# Which of the point defects in crystals that contain indium has the wanted change in volume per atom

The search covers 15 point defects in crystals that contain indium for a change in volume per atom of 2.2 %, within 0.2 %. Each candidate is run separately with GFN1-xTB in tblite. From earlier calculations, the candidates have the following distances to the site's neighbours:

```
candidate     crystal structure                                                             defect  mean distance to neighbours (Å)
Ga5InAs3P3                   Cm                                                            16.7% S                             2.53
GaInN2                    P-4m2  Ge-doped, −2% biaxial strain in the (001) plane, cell of 32 atoms                             1.93
Al2GaIn2P5                  R3m                                          S-doped, cell of 30 atoms                             2.50
Ga5InBAs7                   R3m                                                              5% Be                             2.29
Al5In2As4P3                 R3m                                         Te-doped, cell of 42 atoms                             2.64
In6As5P                    P3m1                                          C-doped, cell of 48 atoms                             2.28
Ga2In3As4P                  R3m                                         Hg-doped, cell of 30 atoms                             2.60
InAs                zinc blende                                         Ge-doped, cell of 32 atoms                             2.40
AlGaIn2P4                 P-4m2                                                           12.5% Sn                             2.57
In7As4P3                     R3                                         Te-doped, cell of 28 atoms                             2.85
InP                    wurtzite                                         Te-doped, cell of 36 atoms                             2.84
AlGaIn4As2P4               C222                                          S-doped, cell of 24 atoms                             2.60
Ga5InP6                    P3m1                                                             20% Zn                             2.54
Al5In2P7                    R3m                                         Zn-doped, cell of 42 atoms                             2.60
In5As4P                     I-4                                                           8.33% Te                             2.85
```

The choice is guided by earlier results for point defects in crystals that contain indium: a larger distance to the site's neighbours has mostly come with a larger change in volume per atom. First up is S-doped AlGaIn4As2P4, at 0.8 %. To go up, the next choice is Te-doped InP, whose distance to the site's neighbours of 2.84 Å is larger. It gives 2.2 %. With this result the search has found its crystal, after two runs.